**Target density of AlGaSbAs (R3m) and the corresponding biaxial strain in the (0001) plane**

For AlGaSbAs (R3m), the biaxial strain in the (0001) plane that brings the density to 4.62 g/cm³ within 0.01 g/cm³ was sought through calculations with PET-OMAD-S in UPET. No settings other than 0, +0.8, +1.6 and +2.4 % can be used in the calculations.

The search was begun at 0 %, where 4.70 g/cm³ was obtained. The result up to this point was too high. This, together with the fact that stretching a crystal usually lowers its density, led to +0.8 % being calculated next, and 4.64 g/cm³ was obtained. Continuing in the same direction, a run was made at +1.6 %, which yielded 4.59 g/cm³. Between +0.8 % and +1.6 %, two neighbouring settings, the target of 4.62 g/cm³ is passed, but neither result lies within the tolerance. The nearer one belongs to +0.8 % and amounts to 4.64 g/cm³. On a straight line between the two, the target would be reached at about +1.12 %.